## Picking one of the crystals of space group P4/mmm that contain oxygen by its density

Task: among 14 crystals of space group P4/mmm that contain oxygen, locate one whose density lies within 0.200 g/cm³ of 6.268 g/cm³. Each candidate gets its own PET-MAD-S 1.6+D3(BJ) calculation in UPET 0.3.1.

The mean atomic mass is already known for every candidate:

```
candidate,mean atomic mass (u)
Ba3TiSn2O9,56.1
Ba2ZrTiO6,51.0
SrZrAl2O6,32.9
BaCaTi2O6,36.9
Mg3ZnO4,25.3
K2TaNbO6,44.8
TiPbSO2,63.8
Ba2SrSn3O9,57.5
Ba2HfPbO6,75.6
CaTiSO2,30.4
MgZnO2,30.4
K2NbSbO6,38.9
Ba2TiSnO6,53.7
TiSnPb2O6,67.7
```

Within crystals of space group P4/mmm that contain oxygen, earlier results show that a higher mean atomic mass mostly means a higher density. The search relies on this rule for these crystals only. The calculation for CaTiSO2, our first pick, gives 3.491 g/cm³. Since the value is too low, we try Ba2SrSn3O9, which has a higher mean atomic mass (57.5 u). Result: 6.950 g/cm³. The linear estimate from the last two results points to a mean atomic mass near 52.2 u. The closest remaining candidate is Ba2ZrTiO6, at 51.0 u. Result: 6.179 g/cm³. The result meets the target of 6.268 g/cm³, so this crystal is the answer.